Which of the point defects in crystals that contain germanium has the required maximum gap near the Fermi level

Among 11 point defects in crystals that contain germanium, we seek one whose maximum gap near the Fermi level is 0.540 eV, to within 0.080 eV. Each candidate is calculated in turn with r2SCAN, using the unnamed code. The table below lists the distance to the site's neighbours of the candidates, as obtained in earlier calculations.

| candidate | crystal structure | defect | mean distance to neighbours (Å) |
|---|---|---|---|
| Si7Ge | Pmm2 | As-doped, cell of 32 atoms | 2.426 |
| MgGa2GeN4 | I-4 | Zn-doped, cell of 40 atoms | 2.003 |
| Ge3N4 | P6_3/m | Li-doped, cell of 42 atoms | 1.911 |
| Ge2SnN4 | P2_1/m | Sb-doped, cell of 42 atoms | 2.016 |
| Ge2BiSbTe5 | Cm | As-doped, cell of 36 atoms | 2.903 |
| GeSb2Te4 | R3m | S-doped, cell of 28 atoms | 2.683 |
| Mg2Zn2SiGeS8 | C2/m | Ga-doped, cell of 56 atoms | 2.486 |
| GeSnSeS3 | C2/m | Br-doped, cell of 24 atoms | 2.883 |
| Mg2HfGeO6 | R3 | Al-doped, cell of 40 atoms | 1.938 |
| GeSnO4 | Cmmm | Sb-doped, cell of 24 atoms | 2.040 |
| SiGe | P-6m2 | 4.17% Al, +0.8% biaxial strain in the (0001) plane | 2.449 |

Among point defects in crystals that contain germanium, a larger distance to the site's neighbours has mostly gone together with a smaller maximum gap near the Fermi level in earlier results. We use this tendency to choose among the candidates. For Sb-doped GeSnO4, the first candidate, the maximum gap near the Fermi level is found to be 1.172 eV. The value lies above the target, which points to a crystal with a larger distance to the site's neighbours. For As-doped Si7Ge, with 2.426 Å, the result is 0.584 eV. The result matches the target of 0.540 eV within the tolerance, so this is the crystal we were looking for.